# Crystals of space group P4/mmm screened by net spin moment per atom

With PBE in VASP 6.6.1, 9 crystals of space group P4/mmm are calculated one at a time until a net spin moment per atom within 0.07 μB of 0.44 μB is found. No relaxation was performed at this stage. The structures had already been relaxed with PBEsol.

Earlier calculations give the following values of density of states at the Fermi level for the candidates.

```
candidate  DOS at the Fermi level (states/eV per atom)
Co4Ni4CN                                           1.2
Fe4Co4CN                                           1.1
Ca2TiMnO6                                          0.1
Mn2FePd                                            0.7
VPb2BiO6                                           0.1
Ba2FeHgS4                                          0.3
Mn2FeNi                                            0.9
VPb2SbO6                                           0.3
VPb2AsO6                                           0.2
```

Earlier results for crystals of space group P4/mmm show that those with a higher density of states at the Fermi level mostly have a larger net spin moment per atom. This guides the choice of candidates. Mn2FePd is calculated first, giving a net spin moment per atom of 1.97 μB. Since the value lies above the target, Ca2TiMnO6 is chosen for its lower density of states at the Fermi level of 0.1 states/eV per atom. Its result is 0.30 μB. On a linear estimate the target corresponds to a density of states at the Fermi level of about 0.2 states/eV per atom. Among those left, VPb2AsO6 lies closest with 0.2 states/eV per atom. Its result is 0.11 μB. VPb2AsO6 does not follow the working rule: its result lies further from the target. The density of states at the Fermi level cannot be the whole story, so the search proceeds. Since the value lies below the target, Ba2FeHgS4 is chosen for its higher density of states at the Fermi level of 0.3 states/eV per atom. Its result is 0.40 μB. That identifies the crystal in question, and the search stops here.